# Controlling the lattice parameter c of Al2In4As3N3 (P3m1) with the pressure: a worked exercise

We want the pressure at which Al2In4As3N3 (P3m1) has a lattice parameter c of 18.9626 Å. A deviation of up to 0.0100 Å is acceptable. The calculations use PBEsol in VASP 6.6.1. The allowed settings are 0, 1.5, 3 and 6 GPa, and no others.

Start with a run at 3 GPa. This gives 18.8997 Å. We have a value that is too low. It is known that pressure usually shortens the lattice parameters. That points the search toward 1.5 GPa. With 1.5 GPa we obtain 18.9630 Å. The tolerance is met. The search took two runs. For exactly 18.9626 Å, interpolation between the runs suggests about 1.51 GPa.